Of 13 crystals that contain lanthanum, one is sought whose maximum zone-centre phonon frequency without LO shift is 791 cm⁻¹, within 30 cm⁻¹. Runs use PBE in CP2K 2026.2, one candidate after another. Each candidate's mean atomic mass is known beforehand. The values are as follows.

| candidate | structure | mean atomic mass (u) |
|---|---|---|
| LaCu2Si2 | I4/mmm | 64.43 |
| La2Pb | P6_3/mmc | 161.67 |
| La2YGaO6 | R-3 | 53.24 |
| LaB6 | Pm-3m | 29.11 |
| La2ScAl3O9 | Cmmm | 36.51 |
| LaBi | rock salt | 173.94 |
| RbLaCl4 | R-3m | 61.03 |
| LaLuCO | R3m | 85.47 |
| LaB2 | P6/mmm | 53.51 |
| LaSb | rock salt | 130.34 |
| LaPd2Sn | P4/mmm | 117.61 |
| KLaMgMoO6 | F-43m | 39.43 |
| LaRu4As12 | Im-3 | 84.84 |

Among crystals that contain lanthanum, a higher mean atomic mass has mostly gone with a lower maximum zone-centre phonon frequency without LO shift in earlier results. The search uses this as a guide, within crystals that contain lanthanum.

1. LaSb is calculated first and gives 123 cm⁻¹.
2. Too low. The next candidate should have a lower mean atomic mass, so La2ScAl3O9 (36.51 u) is tried. It gives 792 cm⁻¹.

This is the crystal that was looked for, so the search ends here.